Finding a wanted Debye temperature among crystals of three elements

Using PET-OMAD-S in UPET 0.3.1, I calculate the Debye temperature of one candidate at a time until one of 16 crystals of three elements reaches 329 K, within 20 K.

For each candidate, the mean nearest-neighbour distance is known from earlier calculations and is given here.

| candidate | mean nearest-neighbour distance (Å) |
|---|---|
| Al2CdS4 (I-4) | 2.30 |
| ScTiN2 (P4/mmm) | 2.16 |
| LaSn2Pb (P4/mmm) | 3.38 |
| Al2AsP (P2_13) | 2.37 |
| TaMo2B6 (R-3m) | 1.96 |
| Al6Cu2Rh (P2/m) | 2.49 |
| MgCd2S3 (P3m1) | 2.48 |
| Al4Co3Ru (Im-3m) | 2.48 |
| Nb3WMo3 (R3m) | 2.68 |
| KBrF4 (I4/mcm) | 2.06 |
| SrTaO3 (cubic perovskite) | 2.18 |
| ZrIrSb (half-Heusler) | 2.73 |
| Ca4Sb2O (I4/mmm) | 2.66 |
| In6MoO12 (R-3) | 2.02 |
| YScSb2 (P4/mmm) | 2.99 |
| GaInS3 (Cm) | 2.40 |

For crystals of three elements, earlier results suggest that the Debye temperature is mostly lower where the mean nearest-neighbour distance is larger. I let this guide the search.

For SrTaO3, the first crystal I calculate, the result is 429 K. Since the value is too high, I choose a crystal with a larger mean nearest-neighbour distance, namely Al2AsP at 2.37 Å. Its result is 427 K. The result lies above the target. Next I take Al6Cu2Rh, with a larger mean nearest-neighbour distance of 2.49 Å, and obtain 452 K. With Al6Cu2Rh the value moved the wrong way, which shows that the mean nearest-neighbour distance is not the only thing that matters. The search goes on. To bring the value down, I go to a crystal with a larger mean nearest-neighbour distance: ZrIrSb (2.73 Å). It gives 285 K. A linear estimate based on the last two results points to a mean nearest-neighbour distance of about 2.67 Å. With 2.66 Å, Ca4Sb2O is the closest candidate left. It gives 328 K. With this crystal I have found the one with 329 K, after five runs in all.